**Finding the biaxial strain in the (0001) plane that gives Al3SbAs2 (P3m1) a chosen mean nearest-neighbour distance**

We searched for the biaxial strain in the (0001) plane that gave Al3SbAs2 (P3m1) a mean nearest-neighbour distance of 2.432 Å, within 0.002 Å. The calculations used LDA in CP2K. We could run the calculations at -4.5, -3, -1.5 and 0 % and at no other settings.

The first run was at -3 %. It gave 2.449 Å. The current value was too high. The next step followed from the fact that stretching a crystal usually moves its atoms apart. We chose -4.5 %. It gave 2.431 Å. That fell within the tolerance. No further run was needed.